At which share of Si replaced by Ga does the lattice parameter a of ZrNi2Si2 (I4/mmm) reach 3.752 Å, within 0.001 Å? This section answers the question with PBEsol calculations in the unnamed plane-wave code. Keep in mind that the settings are fixed in advance. Only 0, 5.56, 10 and 25 % can be used.

At 5.56 %, the first run gives a value of 3.736 Å. The value is below the target. With only one run, the direction is not yet known, so we try 10 % next, which gives 3.741 Å.

From the last two runs, a linear estimate gives about 19.8 %. The run at 25 %, the nearest setting available, yields 3.752 Å. This meets the tolerance, and the search finishes.